Looking among 15 crystals of space group P6_3/mmc for a mean nearest-neighbour distance of 3.066 Å within 0.040 Å. Mean nearest-neighbour distance is calculated for one candidate at a time, with PBE+D3(BJ) in VASP 6.6.1.

Mean atomic mass is known for all candidates and listed here:

| candidate | mean atomic mass (u) |
|---|---|
| VSe2 | 69.6 |
| GaCuO2 | 41.3 |
| ZrSe2 | 83.1 |
| BiF3 | 66.5 |
| PdS2 | 56.8 |
| PtS2 | 86.4 |
| NaI | 74.9 |
| CsCdBr3 | 97.0 |
| MoO2 | 42.6 |
| ZnS | 48.7 |
| CuS2 | 42.6 |
| SbTe | 124.7 |
| CuSe | 71.3 |
| AuHg3 | 199.7 |
| Mg2BiTe2 | 102.6 |

For crystals of space group P6_3/mmc, earlier results link a higher mean atomic mass mostly to a larger mean nearest-neighbour distance, which guides the next choice.

CsCdBr3 first: 3.009 Å. The value lies below the target, and a candidate with a higher mean atomic mass is taken: Mg2BiTe2 (102.6 u), which gives 2.870 Å. Contrary to the guide, Mg2BiTe2 is further off. Mean atomic mass alone does not set the result. Continuing. The next candidate, SbTe, has a higher mean atomic mass of 124.7 u, since the last result was too low. It gives 3.039 Å. This crystal meets the target of 3.066 Å within tolerance. Search ends.